The search concerned Ge3Sn5O8 (Cm): at which pressure would its band gap be 1.24 eV, within 0.01 eV? It was carried out with LDA in Quantum ESPRESSO. The crystal structures had been relaxed beforehand with rev-vdW-DF2. Only the settings 0, 0.5, 1 and 1.5 GPa were open to calculation.

A first run was made at 0 GPa. It gave 1.34 eV.

The first run used the extreme setting at one end of the available range, and its value was already too high. Only settings on one side of it could therefore bring the value down, and the next run used 1 GPa, which gave 1.24 eV.

This result met the target of 1.24 eV within the tolerance, which ended the search after two runs.